This section determines the biaxial strain in the (0001) plane at which the density of TlBiSe2 (R-3m) equals 8.14 g/cm³ to within 0.01 g/cm³, using PBEsol calculations in VASP 6.6.1. Only the settings -1, 0, +1 and +2 % are accessible to the calculations.

At 0 %, the first calculation yields 8.25 g/cm³. The current value is too high. It is known that stretching a crystal usually lowers its density. The search therefore moves to +1 %, which yields 8.18 g/cm³. Linear estimation from the last two results places the target near +1.6 %. The closest setting available is +2 %, where the value is 8.12 g/cm³. The available settings do not include one that reaches 8.14 g/cm³ within the tolerance. The results for the neighbouring settings +1 % and +2 % lie on either side of it, with +2 % the closer at 8.12 g/cm³. Linear interpolation between these results gives about +1.7 %.